This search looks for the pressure at which the lattice parameter a of CaCdCo4O8 (F-43m) comes to 8.45 Å, to within 0.01 Å. MACE-MPA-0 calculations, run in MACE 0.3.16. The grid of settings is fixed at 0, 5, 10 and 20 GPa, so every run has to use one of these.

Run 1: 20 GPa, result 8.26 Å. Current result: too low. Because pressure usually shortens the lattice parameters, 10 GPa is the setting to try next. The run gives 8.37 Å. Drawing a line through the last two results gives about 2.7 GPa. At 5 GPa the result is 8.45 Å. That meets the target of 8.45 Å within tolerance. Search closed after three runs.